### Tuning the volume per atom of CrSi2 (P6_422) by biaxial strain in the (0001) plane

Runs with r2SCAN in VASP 6.6.1 are used to find the biaxial strain in the (0001) plane at which CrSi2 (P6_422) reaches a volume per atom of 11.54 Å³. A deviation of up to 0.03 Å³ is accepted. Runs are possible only at -2.25, -1.5, -0.75 and 0 %.

First run: at 0 %, the value is 11.59 Å³. The value so far is too high. We know that stretching a crystal usually gives it more volume. This points to −0.75 % as the next setting. It gives 11.46 Å³. The target of 11.54 Å³ lies between the results for −0.75 % and 0 %. Neither result is within the tolerance. The closer one is 0 %, with 11.59 Å³. A straight line between the two results reaches the target at about −0.29 %.